We search 15 crystals of space group I4/mmm for one with a density of states near the Fermi level of 0.54 states/eV per atom within 0.01 states/eV per atom, calculating the density of states near the Fermi level with PW91 in VASP 6.6.1 for one candidate at a time. All crystal structures are relaxed beforehand with PBE. For every candidate, the mean atomic mass is already known and appears in the following table.

| candidate | mean atomic mass (u) |
|---|---|
| In4Cu | 105 |
| Fe2Ni | 57 |
| Hg2MoO4 | 80 |
| In | 115 |
| CrHg2O4 | 74 |
| Sc2MnS4Cl2 | 38 |
| In4Ni | 104 |
| YNi2Si2 | 52 |
| Pd2Si | 80 |
| Ba2RuO4 | 63 |
| In4Au | 131 |
| CaNi2As2 | 61 |
| Ba2CuI2Cl4 | 82 |
| In4Ag | 113 |
| Pt2Si | 139 |

Earlier results for crystals of space group I4/mmm show that those with a higher mean atomic mass mostly have a lower density of states near the Fermi level, and this trend guides the choice among the candidates.

The search begins with In4Ag, which yields 0.40 states/eV per atom. The value falls short of the target, and we choose Ba2CuI2Cl4, whose mean atomic mass is lower at 82 u. It gives 0.33 states/eV per atom. With Ba2CuI2Cl4, the result moves the wrong way, against the rule of thumb. This means mean atomic mass does not account for everything, and we go on with the search. Since the result is too low, the next candidate has a lower mean atomic mass. For Sc2MnS4Cl2 (38 u), we obtain 0.55 states/eV per atom. This meets the target: Sc2MnS4Cl2 gives 0.55 states/eV per atom, and the search takes three runs.